Biaxial strain in the (0001) plane needed for a given band gap in ScAlMgO4 (R3m)

The aim is to find the biaxial strain in the (0001) plane at which ScAlMgO4 (R3m) has a band gap of 4.16 eV, within 0.01 eV. Method: PBEsol in SIESTA. Calculations can be done at 0, +0.5, +1 and +1.5 % and at no other setting.

At 0 % the result is 4.22 eV. Starting at the extreme setting left a value that is too high. Every remaining setting lies on one side. The next run uses +0.5 % and gives 4.16 eV. The result lies within the tolerance, so no further run is needed.